This search looks for the strain along the line at right angles to a shortest lattice vector under uniaxial stress at which NbWTe4 (single layer) has a mean nearest-neighbour distance of 2.7311 Å, within 0.0005 Å. Each run uses PBEsol in VASP 6.6.1. Runs are available only at 0, +0.75, +1.5 and +3 %.

Starting at 0 %, the calculation gives 2.7291 Å. The last result was too low. The next setting was chosen on the side indicated by a known effect. That effect is that stretching a crystal usually moves its atoms apart. With +0.75 %, the value is 2.7313 Å. This is within the tolerance of the target, so the search stops. An exact value of 2.7311 Å would lie at about +0.682 %, by interpolation between the runs.